### Tuning of B2PN (Cmm2) toward a target change in volume per atom by means of the pressure

The pressure at which the change in volume per atom of B2PN (Cmm2) reaches −3.35 %, within 0.30 %, is determined from calculations with PBE+D3(BJ) in Quantum ESPRESSO 7.5. Runs are possible at 1, 2, 3 and 4 GPa only, and no other settings were considered.

The first calculation, at 3 GPa, gives −7.95 %.

The result falls short of the target. The direction of change cannot be inferred from one run alone, so a second run is made at 1 GPa. It gives −3.38 %.

Since the deviation from −3.35 % is within the tolerance, this setting was accepted and the search was terminated after two runs.